Finding the thickness of a film with (010) faces that gives WP2 (Cmc2_1) a chosen density of states near the Fermi level

This search looks for the thickness of a film with (010) faces that gives WP2 (Cmc2_1) a density of states near the Fermi level of 0.404 states/eV per atom, to within 0.020 states/eV per atom. Each run is an LDA calculation in VASP. The geometries come from an earlier relaxation with PBE. The possible settings are 5.6, 11.2, 16.8 and 22.4 Å. Values between them were not calculated.

The search starts at 16.8 Å. This gives 0.336 states/eV per atom. The value is too low. With only one run, the direction is unclear. A run at 22.4 Å gives 0.297 states/eV per atom. The last step went the wrong way. The next run is at 11.2 Å, on the other side. It gives 0.396 states/eV per atom. This is close enough to the target. The search took three runs in all.